**Which biaxial strain in the (001) plane brings HfTiO4 (I-4m2) to the wanted strain normal to the plane**

Here is how I looked for the biaxial strain in the (001) plane that brings the strain normal to the plane of HfTiO4 (I-4m2) to -1.41 %, within 0.30 %. All runs used PET-MAD-S 1.6 in UPET 0.3.1. The setup allows runs at -2.4, -1.2, +1.2 and +2.4 %, but not at any other setting.

I started at -1.2 %, which gave 1.68 %. With the current value too high, and given that a crystal that is stretched in a plane usually gets thinner across it, the sensible next step was +2.4 %. It produced -2.95 %.

From a linear estimate through the last two runs, the target should be at about +1.2 %. At +1.2 %, the nearest available setting, the result was -1.54 %. This lands close enough to the target of -1.41 %, and the search ended after three runs.